Finding the share of In replaced by Ga that sets the mean nearest-neighbour distance of InS (single layer)

Task: find the share of In replaced by Ga at which InS (single layer) has a mean nearest-neighbour distance of 2.3606 Å, within 0.0060 Å. The runs use PBE in VASP. The available settings are 0, 33.3, 50, 83.3 and 100 %, and no others.

Start at 0 %. The result is 2.5511 Å. The first run sat at an end of the range. Its value was too high. So only the settings on one side are left. We try 50 % next and get 2.4020 Å. The value moved toward the target but did not reach it. A run further on, at 100 %, gives 2.3581 Å. The result is close enough to 2.3606 Å. The search ends after three runs.